This section looks for the share of As replaced by Sn at which ThSc3As4 (Pm-3m) has a lattice parameter a of 5.691 Å. A deviation of 0.010 Å is allowed. The calculations use PBEsol in VASP. Runs are possible only at the following settings: 0, 6.25, 12.5 and 25 %.

The search begins at 12.5 %. Here the result is 5.662 Å. This value is too low. One run does not show which way to go. So a second run is made at 0 %. It gives 5.624 Å. I drew a straight line through the last two results. It meets the target at about 22.0 %. The nearest setting is 25 %, which gives 5.710 Å. No setting meets the target of 5.691 Å. It falls between the results for 12.5 % and 25 %, which are neighbours. Both results miss the tolerance. The best choice is 25 %, which gives 5.710 Å. Linear interpolation puts the target at about 20.1 %.